Which of 9 sodium-doped crystals that contain oxygen reaches a change in volume per atom of 2.228 %, within 0.200 %? We answer this with r2SCAN in VASP 6.6.1, calculating one candidate at a time. From earlier calculations, the distance to the site's neighbours of every candidate is known:

\begin{tabular}{lrrr}
\hline
candidate & crystal structure & defect & mean distance to neighbours (Å) \\
\hline
Sr3Sc2O6 & I4/mmm & Na-doped, cell of 33 atoms & 2.6646 \\
KBrO3 & R3m & Na-doped, cell of 35 atoms & 2.8792 \\
KNO3 & R3m & Na-doped, cell of 35 atoms & 2.6742 \\
K3NbO8 & I-42m & Na-doped, cell of 48 atoms & 2.6846 \\
Ba2ZrHfO6 & P4/mmm & Na-doped, cell of 30 atoms & 2.9964 \\
RuO2 & P4\_2/mnm & Na-doped, cell of 24 atoms & 2.1911 \\
Ag3SO4F & P-43m & Na-doped, cell of 36 atoms & 2.3840 \\
HfSiO4 & I4\_1/amd & Na-doped, cell of 36 atoms & 2.3498 \\
CaRuO3 & P6\_322 & Na-doped, cell of 30 atoms & 2.4082 \\
\hline
\end{tabular}

For sodium-doped crystals that contain oxygen, earlier results link a larger distance to the site's neighbours to a smaller change in volume per atom in most cases, and the choice of the next candidate follows this trend. The first candidate is Na-doped Ba2ZrHfO6, with a change in volume per atom of -0.627 %. The result falls short of the target. We pick Na-doped Sr3Sc2O6, with a smaller distance to the site's neighbours of 2.6646 Å, and obtain -0.441 %. Since the value is too low, we move to a smaller distance to the site's neighbours and calculate Na-doped RuO2 (2.1911 Å), which yields 2.439 %. That is too high, so the next candidate has a larger distance to the site's neighbours: Na-doped HfSiO4, at 2.3498 Å. It gives 2.268 %. This crystal reaches the target of 2.228 % within the tolerance, and the search stops.